A target formation energy among crystals that contain iodine

We have 15 crystals that contain iodine. We want one with a formation energy of −0.6533 eV/atom, give or take 0.0500 eV/atom. Each candidate is calculated in turn with PBEsol in GPAW 26.7.0. Previous calculations already give one property for each candidate. That property is the volume per atom. The table shows it.

```
candidate           structure  volume per atom (Å³)
MgInSe2I                 P2/m                 28.33
CsAuI2Cl               I4/mmm                 36.75
KCuI3                P6_3/mmc                 33.36
Cs2Ge2I3Br3                Cm                 37.51
Cs2LuAgI6               Fm-3m                 41.10
Tl2IBr                 P4/mmm                 38.27
CsRb3Ba4I12                Pm                 45.97
FePI                   Pmn2_1                 17.66
CsPbI3       cubic perovskite                 48.53
Cs2IBr                   Pmma                 42.27
CsAuI3                 I4/mmm                 39.75
Rb2SnPbIBr5              Pmmm                 40.47
Cs2WI3Br3                 R3m                 36.75
CsRbHfI6                F-43m                 42.10
RbI                 rock salt                 48.61
```

Earlier results for crystals that contain iodine show a trend. Those with a larger volume per atom mostly have a lower formation energy. We use this to guide the choice.

The search begins with Cs2WI3Br3, which gives −1.0675 eV/atom. The last result is too low. So the next candidate has a smaller volume per atom: MgInSe2I, at 28.33 Å³. It gives −0.6518 eV/atom. The target was −0.6533 eV/atom. This crystal meets it, so the search stops here.